Target: a band gap of 1.75 eV, within 0.10 eV, among 14 crystals that contain lead. Candidates are computed in turn with LDA in VASP. Structures come from an earlier relaxation with r2SCAN.

Below, the mean atomic mass of each candidate, known in advance.

| candidate | structure | mean atomic mass (u) |
|---|---|---|
| ZnPbSeS | P6_3mc | 95.9 |
| ScAlSnPbO6 | R3 | 49.4 |
| MgCdPb2N4 | I-4 | 75.9 |
| CaTi2PbO6 | Pmm2 | 43.9 |
| Cs2SnPbF6 | P4/mmm | 70.6 |
| ZrPb2 | Cmcm | 168.5 |
| HfAl2PbO6 | P4/mmm | 53.6 |
| GePb3C2 | P3m1 | 119.7 |
| Sr2HfPbO6 | I4/m | 65.7 |
| HgPbSeS | P4/mmm | 129.7 |
| PbF2 | P4_12_12 | 81.7 |
| ZnPbSe2 | I4/mcm | 107.6 |
| PbCl2 | Pnma | 92.7 |
| SiPb6C5 | Cm | 110.9 |

Earlier results for crystals that contain lead show that a higher mean atomic mass mostly goes with a smaller band gap, which guides the choice. The first candidate, GePb3C2, gives 0.00 eV. To go up, the next choice is MgCdPb2N4, whose mean atomic mass of 75.9 u is lower. It gives 0.00 eV. The result is too low. Next comes CaTi2PbO6, whose mean atomic mass is lower (43.9 u). It gives 2.27 eV. Linear estimate: a mean atomic mass of about 51.2 u. Nearest remaining candidate ScAlSnPbO6 (49.4 u), result 2.25 eV. The result is too high. Next comes Sr2HfPbO6, whose mean atomic mass is higher (65.7 u). It gives 2.42 eV. The result for Sr2HfPbO6 moved away from the target, against the rule of thumb, so mean atomic mass is not all that counts. The search goes on. To come down, the next choice is Cs2SnPbF6, whose mean atomic mass of 70.6 u is higher. It gives 1.80 eV. This is the crystal that was wanted, and the search ends.